We search 10 crystals of two elements for a minimum direct gap of 2.788 eV, within 0.050 eV, running mBEEF in VASP 6.6.1 on a single candidate at each step. Before these calculations, we relax all crystal structures with r2SCAN+rVV10.

Below, each candidate appears with its known mean atomic mass.

| candidate | mean atomic mass (u) |
|---|---|
| CrF6 (R-3) | 23.71 |
| ZnS (Cmcm) | 48.72 |
| Se2C (Pnma) | 56.65 |
| PbS (Cmcm) | 119.63 |
| MgS (Cmcm) | 28.18 |
| SnO (Pmn2_1) | 67.35 |
| PbS (rock salt) | 119.63 |
| Se2C (Pa-3) | 56.65 |
| Se2C (rutile) | 56.65 |
| Se2C (Pna2_1) | 56.65 |

The search draws on earlier results for crystals of two elements, which show that a higher mean atomic mass mostly comes with a smaller minimum direct gap.

1. For the first candidate, SnO, the calculation yields a minimum direct gap of 2.373 eV.
2. Since the value is too low, the next choice is ZnS, with a lower mean atomic mass of 48.72 u. The calculation returns 2.743 eV.

That identifies the crystal in question, which ends the search after two runs.